Screening crystals that contain tellurium for a given Young's modulus

The goal is a crystal with a Young's modulus of 153.83 GPa. A deviation of up to 1.00 GPa is accepted. There are 15 crystals that contain tellurium to choose from. We calculate them one by one with PET-OMAD-S in UPET.

Earlier calculations give the volume per atom of each candidate. The table lists these values.

| candidate | structure | volume per atom (Å³) |
|---|---|---|
| Zn5CdTe3Se3 | Cm | 26.082 |
| In3Ag3Te5Se | Cm | 25.392 |
| Mg4Te2SeS | Aem2 | 28.421 |
| HfTeS | F-43m | 26.613 |
| Be3Cd5Te8 | Cm | 29.139 |
| Li2ScTaTe4 | P2/m | 23.148 |
| HgSn2Pb3Te6 | C2/m | 31.492 |
| MgZnCd4Te4Se2 | P3m1 | 30.772 |
| Cd3SnTe4 | I4/mmm | 27.764 |
| Li3NbTe2S2 | Cmm2 | 30.494 |
| Cd2TeS | P-4m2 | 29.201 |
| Al3GaTe2S4 | Cm | 24.965 |
| WTeS | F-43m | 21.801 |
| ZrTeO4F2 | Pmmm | 16.675 |
| Zn3PbTeSe2S | Pm | 26.114 |

Earlier work on crystals that contain tellurium shows a trend. A larger volume per atom mostly comes with a lower Young's modulus. The next candidate is chosen with this in mind.

Zn3PbTeSe2S is calculated first. It gives 46.38 GPa. Since the result is too low, ZrTeO4F2 comes next. Its volume per atom of 16.675 Å³ is smaller. The calculation gives 153.59 GPa. This meets the target of 153.83 GPa, so the search ends here.